Matching a target maximum zone-centre phonon frequency without LO shift within crystals of space group C222

We ask which of 12 crystals of space group C222 has a maximum zone-centre phonon frequency without LO shift of 778.64 cm⁻¹, within 20.00 cm⁻¹, and calculate the maximum zone-centre phonon frequency without LO shift one candidate at a time with PET-OMat-S in UPET.

From earlier calculations, the mean nearest-neighbour distance of each candidate is known:

\begin{tabular}{lr}
\hline
candidate & mean nearest-neighbour distance (Å) \\
\hline
In3Ge2BiS8 & 2.6235 \\
Hf3NbSi8 & 2.6042 \\
Hf3VSi8 & 2.5770 \\
NiAuSn8 & 2.7631 \\
Al8Cu3Pt & 2.5630 \\
ZrHf2TaSi8 & 2.6166 \\
Ti3VO8 & 1.9458 \\
Hf3TaSi8 & 2.6046 \\
HfVIr2O8 & 1.9706 \\
ZrHfTi2Si8 & 2.5987 \\
Nb2VSi6 & 2.5399 \\
Ti2Al6Mo & 2.6623 \\
\hline
\end{tabular}

The choice follows a trend in earlier results for crystals of space group C222: a larger mean nearest-neighbour distance usually comes with a lower maximum zone-centre phonon frequency without LO shift. We begin with Nb2VSi6, which gives 415.65 cm⁻¹. Since the value lies below the target, we choose a smaller mean nearest-neighbour distance and calculate HfVIr2O8 (1.9706 Å), which gives 766.51 cm⁻¹. This crystal meets 778.64 cm⁻¹, and the search concludes.